Which of 9 crystals that contain lanthanum has a volume per atom of 31.156 Å³, to within 0.700 Å³? Each candidate is calculated in turn with PET-OMat-S in UPET. The table below gives the known mean atomic mass of every candidate.

| candidate | mean atomic mass (u) |
|---|---|
| CsLaS2 (R-3m) | 84.0 |
| La6AlSn (P4/mmm) | 122.4 |
| LaIn (CsCl type) | 126.9 |
| La2BiSb (R-3m) | 152.1 |
| LaZnCo4 (P-6m2) | 73.3 |
| LaZnPt2 (P4/mmm) | 148.6 |
| LaAl2 (cubic Laves) | 64.3 |
| NaLaHf2O6 (I-42m) | 61.5 |
| LaGe2Sn2 (P-3m1) | 104.3 |

Candidates are picked using a trend seen in earlier results for crystals that contain lanthanum, where a higher mean atomic mass mostly goes with a larger volume per atom. The first candidate is LaGe2Sn2, with a volume per atom of 27.481 Å³. Too low, so La6AlSn is chosen next for its higher mean atomic mass of 122.4 u. Its result is 31.505 Å³. The search is complete after two runs, as this is the crystal sought.